Finding a crystal with a target Debye temperature among crystals that contain ruthenium

Among 13 crystals that contain ruthenium, the goal is a Debye temperature of 512.29 K, within 10.00 K. Candidates are calculated individually with PET-MAD-S 1.6 using UPET 0.3.1.

The volume per atom values below come from earlier calculations, one for each candidate.

<table>
<tr><th>candidate</th><th>structure</th><th>volume per atom (Å³)</th></tr>
<tr><td>Nb2RuMo</td><td>P4/mmm</td><td>16.339</td></tr>
<tr><td>RuMoGe</td><td>P-6m2</td><td>14.563</td></tr>
<tr><td>Ru2SnSeS2</td><td>Pc</td><td>17.902</td></tr>
<tr><td>RuSb4</td><td>P2_1/c</td><td>25.262</td></tr>
<tr><td>RuMoN2</td><td>R-3m</td><td>9.833</td></tr>
<tr><td>TiRu2WO8</td><td>P2/m</td><td>10.723</td></tr>
<tr><td>TiRu</td><td>CsCl type</td><td>14.517</td></tr>
<tr><td>RuSiGe</td><td>P4/nmm</td><td>15.126</td></tr>
<tr><td>Ir2RuWO8</td><td>Cmm2</td><td>10.821</td></tr>
<tr><td>Al2CoRu</td><td>Heusler</td><td>12.333</td></tr>
<tr><td>Sc3Ru2</td><td>P6_3/m</td><td>19.810</td></tr>
<tr><td>Al5RuW2</td><td>P4/mmm</td><td>14.786</td></tr>
<tr><td>Al2RhRu</td><td>Heusler</td><td>13.270</td></tr>
</table>

For crystals that contain ruthenium, earlier results show that those with a larger volume per atom mostly have a lower Debye temperature. That helps decide which candidate to try next.

The first candidate, Al2CoRu, gives 599.98 K. Since the result is too high, I moved to a crystal with a larger volume per atom, namely Nb2RuMo (16.339 Å³), which gives 377.66 K. A linear estimate based on the last two results points to a volume per atom of around 13.913 Å³. I took TiRu, whose volume per atom of 14.517 Å³ is closest, and got 470.60 K. From a straight line through the two most recent results, the target should sit at a volume per atom of about 13.700 Å³. The best match left is Al2RhRu at 13.270 Å³, giving 516.05 K. So this is the one, and the search ends after four runs.